I want to find the strain along [11-20] under uniaxial stress at which GaS (P6_3/mmc) has a volume per atom of 22.282 Å³, within 0.020 Å³. For this I use HSE06+D3 in VASP. Runs are possible at 0, +1, +2 and +3 %, and at no other settings.

My first calculation is at 0 %. It gives 21.964 Å³.

The current result is too low. I use the fact that stretching a crystal usually gives it more volume, so +1 % is the natural next step. It gives 22.115 Å³.

A straight line through the last two runs reaches the target at about +2.1 %. The nearest setting available is +2 %, which gives 22.185 Å³.

A linear estimate based on the last two runs points to about +3.4 %. At +3 %, the nearest available setting, the result is 22.269 Å³.

This is near enough to 22.282 Å³, and the search is finished.